Which biaxial strain in the (0001) plane gives SiSn (P6_3mc) a minimum direct gap of 0.435 eV, within 0.010 eV? This is determined with LDA in GPAW. The crystal structures had been relaxed with HSE06 before these calculations. The settings open to calculation are -1.5, -1, -0.5 and 0 %, and no others.

First run at 0 %: 0.258 eV. The result of the first run, made at an end of the range, is too low. Only settings on one side are left, and −1 % comes next, giving 0.401 eV. Right direction, too short a step. The next run, at −1.5 %, gives 0.474 eV. No available setting gives 0.435 eV within the tolerance. It falls between the results for −1.5 % and −1 %, and the closer of these is −1 %, with 0.401 eV. Linear interpolation suggests about −1.23 %.

The following table collects the runs in the sequence in which they were performed.

| strain (%) | minimum direct gap (eV) |
|---|---|
| 0 | 0.258 |
| −1 | 0.401 |
| −1.5 | 0.474 |